**Tuning the density of ZnGeN2 (P-6m2) through the pressure**

To find the pressure at which ZnGeN2 (P-6m2) attains a density of 5.58 g/cm³, within 0.01 g/cm³, we performed a series of PBE+D3(BJ) calculations with GPAW. Since runs are possible only at 0, 0.5, 1 and 1.5 GPa, the answer is restricted to these values.

Starting at 0 GPa, we obtain 5.44 g/cm³. It is known that pressure raises the density. As the current result was too low, this pointed to 1 GPa as the next setting, and the run there gave 5.53 g/cm³. Drawing a straight line through the last two points suggests that the target is reached at roughly 1.56 GPa. At the nearest available setting, 1.5 GPa, the calculation yields 5.58 g/cm³. The result is thus within the tolerance, and the search concluded after three runs in total.